**Screening films with (11-20) faces for a target ionisation energy**

Which of 10 films with (11-20) faces has an ionisation energy of 5.335 eV, within 0.100 eV? To find out, we calculate the ionisation energy for one candidate after another with vdW-DF-cx in VASP. The geometries were taken from an earlier relaxation with r2SCAN. From previous calculations we already know the band gap of each candidate. These values are listed here.

\begin{tabular}{lrrr}
\hline
candidate & crystal structure & film & band gap (eV) \\
\hline
ZnHgTeSe(11-20) & P3m1 & 8.6 Å & 1.06 \\
InP(11-20) & wurtzite & 10.4 Å & 1.23 \\
Cd2SeS(11-20) & P3m1 & 8.4 Å & 1.66 \\
AlBSbN(11-20) & P3m1 & 3.4 Å & 1.69 \\
LiBC(11-20) & P6\_3/mmc & 6.9 Å & 1.13 \\
LiNbO3(11-20) & R3c & 10.3 Å & 3.15 \\
InBiTe2(11-20) & R-3m & 9.0 Å & 0.26 \\
SrBi2O6(11-20) & P-31m & 11.1 Å & 0.91 \\
SnPb2Se3(11-20) & P-3m1 & 8.6 Å & 0.78 \\
Al3Ga2Sb5(11-20) & R3m & 8.7 Å & 0.70 \\
\hline
\end{tabular}

Earlier results for films with (11-20) faces show that those with a larger band gap mostly have a higher ionisation energy, and this guides which candidate to try next.

The first candidate is LiNbO3(11-20), and its ionisation energy comes out as 7.044 eV. The target lies below this value. The next crystal should have a smaller band gap, and Cd2SeS(11-20), at 1.66 eV, is chosen. Its result is 6.045 eV. The linear estimate from the last two results is a band gap of about 0.60 eV, so we take Al3Ga2Sb5(11-20), whose band gap of 0.70 eV is nearest among those left. It gives 4.829 eV. A straight line through the last two results puts the target at a band gap of about 1.10 eV. Of the remaining candidates, LiBC(11-20) comes nearest with 1.13 eV, and it gives 4.582 eV. With LiBC(11-20) the value moved the wrong way, so factors other than the band gap must play a part. The search goes on. Because the result is too low, we choose InP(11-20) next, whose band gap of 1.23 eV is larger. Its value is 5.371 eV. This crystal therefore fulfils the search, which ends after five runs.